## The strain along [1-100] under uniaxial stress at which In4TeSe2S (P3m1) reaches a desired mean nearest-neighbour distance

We look for the strain along [1-100] under uniaxial stress that brings the mean nearest-neighbour distance of In4TeSe2S (P3m1) to 2.673 Å, within 0.001 Å, using PBE+D3(BJ) calculations in VASP 6.6.1. We can compute the crystal only at -3.6, -2.4, -1.2 and 0 %.

Starting at 0 %, we get 2.680 Å. The value so far is too high. Since stretching a crystal usually moves its atoms apart, the next run moves to −2.4 %, which gives 2.667 Å. Fitting a straight line to the last two runs, we expect the target at about −1.3 %. The run at −1.2 %, the nearest setting, returns 2.673 Å. That meets the target of 2.673 Å within the tolerance, so no further runs are needed.

Every run mentioned so far appears in the table below, listed in the order it took place.

| strain (%) | mean nearest-neighbour distance (Å) |
|---|---|
| 0 | 2.680 |
| −2.4 | 2.667 |
| −1.2 | 2.673 |